## Crystals of space group R3m: selection by minimum direct gap

Which of 9 crystals of space group R3m has a minimum direct gap of 0.7 eV, within 0.1 eV? To answer this, the minimum direct gap is calculated for one candidate at a time with PBEsol in FLEUR MaX-R8.1. Before these calculations, all structures had been relaxed using PBE.

Known values of the mean atomic mass for all candidates appear in the table below.

| candidate | mean atomic mass (u) |
|---|---|
| AlInCdO4 | 45 |
| MgZnO2 | 30 |
| PbTiO3 | 61 |
| YSc2GaN4 | 38 |
| CuSbSO | 58 |
| ScAlBi2 | 122 |
| YSc2InN4 | 44 |
| Cd5Se2S3 | 82 |
| YSc2AlN4 | 33 |

Among crystals of space group R3m, a higher mean atomic mass has mostly gone with a smaller minimum direct gap in earlier results. The choice of candidate follows this. For the first candidate, ScAlBi2, the minimum direct gap comes out as 0.4 eV. Since the result falls short of the target, the next candidate is Cd5Se2S3, with a lower mean atomic mass of 82 u. Its result is 0.5 eV. This is too low, so a crystal with a lower mean atomic mass comes next: PbTiO3, whose mean atomic mass is 61 u. It gives 2.5 eV. The search ended without a match. Based on the results gathered and the rule that guided the search, the wanted crystal was expected to have a mean atomic mass between 61 u and 82 u, yet none of the untried candidates fell within that range. The closest result was that of Cd5Se2S3, at 0.5 eV.